My aim was to find a crystal among 12 crystals that contain cadmium with a density of 4.19 g/cm³, allowing a deviation of 0.10 g/cm³. Each candidate was calculated separately with rev-vdW-DF2 in CP2K.

The candidates and their known mean atomic mass are given in the following table.

\begin{tabular}{lr}
\hline
candidate & mean atomic mass (u) \\
\hline
ZnCdSe2 (R3m) & 83.93 \\
Zn3CdS4 (P-43m) & 54.60 \\
Ca2CdC3N6 (C2/m) & 26.05 \\
ZnCd3Te4 (P3m1) & 114.13 \\
CdO (rock salt) & 64.20 \\
Cd5HgSe3S3 (P3m1) & 91.31 \\
Zn3Cd2Te4Se (R3m) & 101.03 \\
ZnCd4HgS6 (Pm) & 75.66 \\
Cd3Pd2 (P-3m1) & 110.01 \\
Cd2SnO4 (Imma) & 58.22 \\
HgCdTe2 (P-4m2) & 142.05 \\
CdPb4Te4Se (R3m) & 153.06 \\
\hline
\end{tabular}

Among crystals that contain cadmium, a higher mean atomic mass mostly goes with a higher density, according to earlier results. This helped me decide which candidate to try.

The first candidate I calculated was ZnCd3Te4, and its density came out as 5.50 g/cm³.

Because the result was too high, I looked for a lower mean atomic mass and chose ZnCdSe2 at 83.93 u. I got 5.25 g/cm³.

Since the result was above the target, I moved to a lower mean atomic mass and tried CdO (64.20 u), which gave 7.90 g/cm³.

The result for CdO moved away from the target, against the rule of thumb, so the mean atomic mass is clearly not all that matters. I continued the search anyway. Because the result was too high, I looked for a lower mean atomic mass and chose Ca2CdC3N6 at 26.05 u. I got 3.04 g/cm³.

Because the result was too low, I looked for a higher mean atomic mass and chose Zn3CdS4 at 54.60 u. I got 4.23 g/cm³.

So this is the crystal I was searching for, and I stopped at this point.